For 13 crystals of space group P-43m, the question is which one reaches a density of 4.519 g/cm³ within 0.100 g/cm³. One candidate after another is calculated with r2SCAN, using GPAW 26.7.0.

Each candidate's mean atomic mass, known beforehand, is given in the following table.

| candidate | mean atomic mass (u) |
|---|---|
| GeSn3Pb4 | 157.2 |
| Ga3AlAs4 | 67.0 |
| BaNa3LuSe4 | 77.5 |
| Si4GeC3 | 27.6 |
| Mg3Sb2P4 | 48.9 |
| Nb2Cd3P4 | 71.9 |
| Ga3In5Au4 | 130.9 |
| Al3GaSb4 | 79.7 |
| Cu3BiS4 | 66.0 |
| Cu3AgI4 | 100.8 |
| GeSn3C4 | 59.6 |
| NbCu3S4 | 51.5 |
| Ge7C | 65.1 |

Guided by earlier results for crystals of space group P-43m, in which a higher mean atomic mass mostly came with a higher density, the search picks its candidates accordingly.

The search starts with Ga3In5Au4, whose density is found to be 9.856 g/cm³.

Too high a result leads to Si4GeC3, a candidate with a lower mean atomic mass (27.6 u). The calculation gives 3.598 g/cm³.

A straight line through the last two results places the target at a mean atomic mass of about 42.8 u. Of the remaining candidates, Mg3Sb2P4 comes closest (48.9 u), and it gives 3.180 g/cm³.

With Mg3Sb2P4, the value moves away from the target despite the rule of thumb, so the mean atomic mass cannot be all that counts. The search proceeds. Because the last result is too low, BaNa3LuSe4 is chosen next for its higher mean atomic mass, 77.5 u. It yields 3.868 g/cm³.

From a straight line through the two latest points, a mean atomic mass of about 104.6 u is expected to meet the target. Next comes Cu3AgI4, whose mean atomic mass of 100.8 u is the closest available, with a result of 5.648 g/cm³.

According to a linear estimate from the last two results, the target corresponds to a mean atomic mass of about 86.0 u. The nearest remaining candidate is Al3GaSb4, at 79.7 u, which yields 4.525 g/cm³.

In total six runs were needed to find the crystal that was looked for.